The aim is to identify one of 12 crystals of space group Cm with a band gap of 0.752 eV, accurate to 0.050 eV, and PW91 calculations in Quantum ESPRESSO 7.5 are carried out candidate by candidate. Before these calculations, all structures were relaxed using PBE.

The following table records the mean atomic mass, already known for every candidate.

| candidate | mean atomic mass (u) |
|---|---|
| Cd5Hg5Se8S2 | 113 |
| TaW5N6 | 99 |
| TaMo5N6 | 62 |
| Cd6Te5S | 112 |
| AlGaIn2P4 | 56 |
| AlGaO3 | 29 |
| Sc2GeSnTe5 | 102 |
| Y3Sc2InN6 | 46 |
| Si4Ge5Sn | 59 |
| GaInP2 | 62 |
| Sc2AlIn3N6 | 45 |
| Ga3InBiSb2P | 101 |

For crystals of space group Cm, earlier results show that the mean atomic mass and the band gap mostly move in opposite directions, with a higher mean atomic mass usually coinciding with a smaller band gap, and the search made use of this.

The first candidate is Sc2GeSnTe5, whose band gap comes out as 0.451 eV. As the result falls short of the target, the search turns to a crystal with a lower mean atomic mass, namely TaW5N6 (99 u), and obtains 0.000 eV. The value for TaW5N6 departs from the target rather than approaching it, a reminder that the mean atomic mass is not the only factor involved. Since the target is undershot, the next candidate is GaInP2, whose mean atomic mass is lower at 62 u, and it returns 0.758 eV. After three runs, GaInP2 is found to meet the target, with 0.758 eV.